## Candidate selection for a required longitudinal speed of sound among crystals of space group P3m1

The task is to find which of 13 crystals of space group P3m1 has a longitudinal speed of sound of 2.8 km/s, to within 0.2 km/s. The longitudinal speed of sound is calculated for one candidate at a time with MACE-MPA-0 in MACE 0.3.16.

Each candidate's mean atomic mass is known in advance, as shown here.

| candidate | mean atomic mass (u) |
|---|---|
| ZrHf2VN4 | 69.4 |
| GaAuSe2 | 106.2 |
| BeCd5Se3S3 | 75.3 |
| YScInN3 | 48.5 |
| AlGa2N3 | 34.7 |
| GaAlAs2 | 61.6 |
| AlInSbN | 69.4 |
| LiInTe2 | 94.2 |
| BeHg2SeS2 | 92.2 |
| AlGa3SbAs3 | 72.8 |
| CoNi3SiGe | 56.0 |
| Cd6TeSe3S2 | 91.9 |
| ScGaN2 | 35.7 |

Earlier results for crystals of space group P3m1 show that those with a higher mean atomic mass mostly have a lower longitudinal speed of sound. This guides the choice of candidates.

First candidate: BeCd5Se3S3, giving a longitudinal speed of sound of 3.8 km/s. The value exceeds the target. We therefore moved to BeHg2SeS2, whose mean atomic mass is higher at 92.2 u, and obtained 3.3 km/s. Being too high, this points towards a higher mean atomic mass. The candidate LiInTe2, with a mean atomic mass of 94.2 u, gives 2.7 km/s. This crystal fits the target, and the search stops here.